Using r2SCAN in the unnamed plane-wave code, the minimum direct gap is calculated for one candidate after another, in order to find which of 11 crystals that contain germanium reaches 4.15 eV within 0.10 eV. Before these calculations, the structures were relaxed with PBE.

The mean atomic mass is known for every candidate and is given in the following table.

| candidate | structure | mean atomic mass (u) |
|---|---|---|
| MgZnSiGeO6 | R3 | 28.6 |
| HfTiGe2O8 | Cm | 41.6 |
| Sc2Ge3Te3Se3 | C2/m | 84.3 |
| Hf3Ge3N8 | R3 | 61.8 |
| Cd4SiGeO8 | I-4 | 48.5 |
| Zn6GeO7 | C2/m | 41.2 |
| Zn3GeO4 | R3m | 41.6 |
| SiGe | Amm2 | 50.4 |
| Si3GeO8 | Pmm2 | 23.7 |
| Ge3N4 | P31c | 39.1 |
| Si3Ge3N8 | Cc | 29.6 |

The choice is guided by earlier results for crystals that contain germanium: where the mean atomic mass is higher, the minimum direct gap mostly takes a smaller value.

For Zn3GeO4, the first candidate, the calculation gives 1.19 eV.

To raise the result, the search moves to a lower mean atomic mass: Si3GeO8, with 23.7 u, gives 4.35 eV.

The last two results suggest, by a linear estimate, a mean atomic mass of about 24.8 u. MgZnSiGeO6 is closest among those left, at 28.6 u. It yields 4.14 eV.

The result matches the target of 4.15 eV within the tolerance, so this crystal is the one looked for, found after three runs.